Runs with HSE06@PBE in GPAW determine at which biaxial strain in the (0001) plane the band gap of AlGaIn2O6 (R3) equals 3.690 eV, within 0.020 eV. Before these calculations, we relax all crystal structures with PBEsol. The available runs cover 0, +1, +2 and +3 % and no other settings.

We start at 0 % and obtain 3.820 eV. The first run uses a setting at the end of the available range and gives a value that is too high. Only settings on one side remain, so the next run uses +2 %, which gives 3.535 eV. A straight line through the last two runs reaches the target at about +0.9 %. The nearest available setting is +1 %, which gives 3.689 eV. With the result inside the tolerance around the target of 3.690 eV, the search finishes after three runs.